At which biaxial strain in the (001) plane does the volume per atom of SiGeN2O (Cm) equal 12.771 Å³, within 0.040 Å³? The question is answered by AM05 calculations in VASP. No settings other than -3.6, -2.4, -1.2 and 0 % are accessible to calculation.

A first calculation at -3.6 % gives a value of 12.288 Å³.

At this stage the result was too low. It is known that stretching a crystal usually gives it more volume. Accordingly, the search moved to -1.2 %, where the calculated value was 12.764 Å³.

As this is within the tolerance of the target value, no further runs were made. The search required two runs.